Volume per atom across crystals that contain manganese: finding a match to the target

The search covers 11 crystals that contain manganese, looking for a volume per atom of 19.055 Å³ within 0.400 Å³, and each candidate is calculated individually with rev-vdW-DF2 in VASP. The table below gives the mean atomic mass of each candidate, which is already available.

```
candidate    structure  mean atomic mass (u)
Mn2As3P2Br3       P31m                    64
TiMnI6              R3                   108
ScMnSe3           C2/m                    67
MnPO3             P4mm                    27
MnFeSe2          P-4m2                    67
TiMnSe2Br2        Pmm2                    70
MnNiP2S6            C2                    37
Mn2As3P2Cl3       P31m                    50
MnBi2Te2Se2        R3m                   127
MnSnP2S6            C2                    43
MnWP2Br2         P-6m2                    77
```

Since earlier results for crystals that contain manganese show that a higher mean atomic mass mostly comes with a larger volume per atom, that relation is used to decide which candidate to try. The first candidate is Mn2As3P2Br3, and its volume per atom comes out at 22.520 Å³. The result is too high, so a crystal whose mean atomic mass is lower comes next. That is Mn2As3P2Cl3 (50 u), which gives 21.093 Å³. The last two results, joined by a straight line, suggest a mean atomic mass of about 30 u. That makes MnPO3 the next choice, with 27 u, and it returns 11.615 Å³. A straight line through the last two results puts the target at a mean atomic mass of about 45 u. Of the remaining candidates, MnSnP2S6 comes closest at 43 u, and it gives 22.358 Å³. Drawing a straight line through the two most recent results suggests a mean atomic mass near 38 u, so the next candidate is MnNiP2S6, with 37 u, which yields 18.976 Å³. Since this meets the target value 19.055 Å³, the search is finished.